## Locating the pressure that yields a desired band gap for ZrHfO4 (Pc)

For ZrHfO4 (Pc), we vary the pressure until the band gap matches 4.31 eV to within 0.03 eV, calculated with r2SCAN in VASP. Only the settings 0, 4, 8, 12 and 16 GPa are admissible for the calculations.

The first run, at 8 GPa, gives 4.67 eV. With the result above the target and only one point available, a run at 4 GPa tests the direction. It returns 4.42 eV. The change was in the right direction but too small. Moving further, to 0 GPa, yields 4.32 eV. The search is complete after three runs, since this value matches the target within the tolerance.